For ZrInC2 (P2/m), at which share of Zr replaced by Hf does the mean nearest-neighbour distance come to 2.3190 Å within 0.0005 Å? This is settled by PBEsol calculations in GPAW 26.7.0. We can run at 0, 33.3, 66.7 and 100 % and at no other settings.

At 66.7 % the calculation returns 2.3171 Å. Too low so far. A second run at 33.3 % is needed to see which way to move. Result: 2.3190 Å. That is within the tolerance of the target, so the search stops here after two runs.